# Which share of Ge replaced by Ti gives GeO2 (Pbcn) the volume per atom we want?

The task is to find the share of Ge replaced by Ti at which GeO2 (Pbcn) has a volume per atom of 10.14 Å³, within 0.05 Å³. I use PBEsol in VASP for the calculations. You can choose among 0, 25, 50, 75 and 100 %, since these are the settings at which runs can be done.

I begin with 0 %, which yields 9.23 Å³. Because the first setting was already the last one available in its direction, a value that is too low leaves me with one side to search. I pick 25 % and obtain 9.48 Å³. I fit a straight line to the last two runs and read off about 91 %. The run at 100 %, the nearest available setting, gives 10.17 Å³. This meets the target of 10.14 Å³ within the tolerance, and the search stops.